We look for the pressure at which TaC (rock salt) has a phonon-limited resistivity at 300 K of 15.17 μΩ cm, within 0.20 μΩ cm. The runs use r2SCAN in the unnamed plane-wave code. Calculations exist for 0, 5, 10 and 15 GPa and for no other settings.

First run: 0 GPa, giving 19.86 μΩ cm. After a first run at the end of the range that came out too high, only one direction is left. 10 GPa gives 16.49 μΩ cm. A straight line through the last two points gives about 13.9 GPa. The nearest available setting is 15 GPa. It yields 15.27 μΩ cm. This is within the tolerance, so the search ends.

Here are all the runs, in the order they were carried out.

| pressure (GPa) | resistivity from phonons at 300 K (μΩ cm) |
|---|---|
| 0 | 19.86 |
| 10 | 16.49 |
| 15 | 15.27 |